# Finding the biaxial strain in the (11-20) plane that gives GaN (wurtzite) a target band gap

Target: a band gap of 3.325 eV for GaN (wurtzite), within 0.030 eV. The biaxial strain in the (11-20) plane is varied in PBE0@PBE runs with GPAW 26.7.0. All crystal structures had been relaxed with another method, PBE, before these runs. Runs are possible only at -1.2, 0, +1.2 and +2.4 %.

At -1.2 %, the first run gives 3.687 eV. Because the first run already sits at the end of the available range and its result is too high, the search continues on the one remaining side with 0 %, which yields 3.571 eV.

From the last two runs, a straight line points to about +2.5 %. Running at the nearest setting, +2.4 %, gives 3.101 eV. Drawing a straight line through the last two results puts the target near +1.3 %. The closest available setting is +1.2 %, which gives 3.344 eV. The run at +1.2 % gives 3.344 eV, which meets the target of 3.325 eV.